### Which of the crystals that contain carbon has the wanted volume per atom

Among 8 crystals that contain carbon, we looked for one with a volume per atom of 9.5 Å³, within 0.3 Å³. The volume per atom was calculated with MACE-MPA-0 in MACE 0.3.16, candidate by candidate.

The mean atomic mass was already known for every candidate. It is listed below.

```json
[
  {"candidate": "Nb3C2", "structure": "Pnma", "mean atomic mass (u)": 60.55},
  {"candidate": "Fe6Ge2C", "structure": "P-62m", "mean atomic mass (u)": 54.70},
  {"candidate": "Nb5C6", "structure": "P6_3/mcm", "mean atomic mass (u)": 48.78},
  {"candidate": "Ti4VCN4", "structure": "R3m", "mean atomic mass (u)": 31.04},
  {"candidate": "Ti4CN", "structure": "I-4m2", "mean atomic mass (u)": 36.25},
  {"candidate": "SnPb4C3", "structure": "P-43m", "mean atomic mass (u)": 122.94},
  {"candidate": "GeSn5C4", "structure": "R3m", "mean atomic mass (u)": 71.42},
  {"candidate": "TaCrAlC", "structure": "P6_3mc", "mean atomic mass (u)": 67.98}
]
```

The choice followed earlier results for crystals that contain carbon. In these, the volume per atom was mostly larger where the mean atomic mass was higher.

We started with SnPb4C3. It gave 23.6 Å³. Above the target. A crystal with a lower mean atomic mass was needed. We took Ti4VCN4 (31.04 u), which gave 9.5 Å³. This was the crystal we were looking for. The search stopped.